We searched among 14 crystals that contain indium for one with an elastic constant C12 of 115.64 GPa, within 5.00 GPa, calculating the elastic constant C12 with SevenNet-l3i5+D3(BJ) in SevenNet for one candidate at a time. Values of the volume per atom for all candidates are available from earlier calculations and are listed below.

```
candidate      structure  volume per atom (Å³)
AlIn2As3            P3m1                26.642
AlInCu2Te4           I-4                28.274
InN          zinc blende                15.856
Al2GaInN4          P-42m                11.841
GaInS3               R32                20.274
ScGa2InO6             R3                11.026
AlInO3               R32                10.709
GaInSe2              R3m                26.908
Al2In3As3P2          R3m                25.078
Y2ScInO6              R3                13.373
ScInO3               R3m                13.028
YInO3                R32                13.880
InBiPCl              R3m                27.098
YGaIn4N6              P3                15.274
```

Since earlier results for crystals that contain indium show that a lower elastic constant C12 is mostly found where the volume per atom is larger, the search was directed accordingly.

The first candidate, Y2ScInO6, gives an elastic constant C12 of 143.01 GPa. As the value lies above the target, the search continued with InN, which has a larger volume per atom of 15.856 Å³ and gives 112.15 GPa. This crystal is therefore the one sought, and the search ended after two runs.